# Following the lattice parameter a of InCuAg2Au (R3m) as the pressure changes, up to the target value

Using r2SCAN in VASP, we look for the pressure that brings the lattice parameter a of InCuAg2Au (R3m) to 2.993 Å, within 0.005 Å. Keep in mind, though, that runs are possible at 0, 2, 4 and 6 GPa and nowhere in between.

We start at 6 GPa, which gives 2.943 Å.
What we have so far is too low. Physics helps here: pressure usually shortens the lattice parameters. Following that, the next setting is 4 GPa, and it gives 2.963 Å.
The last step helped but fell short, so the next run is at 2 GPa, further along. It gives 2.983 Å.
We're heading in the right direction, just not far enough yet. Going on to 0 GPa gives 3.006 Å.
No available setting reaches the target. Between 0 GPa and 2 GPa, which are neighbours, the results straddle 2.993 Å without either landing within the tolerance. The closer result belongs to 2 GPa, at 2.983 Å, and if we draw a straight line between the two points, the target falls at about 1.1 GPa.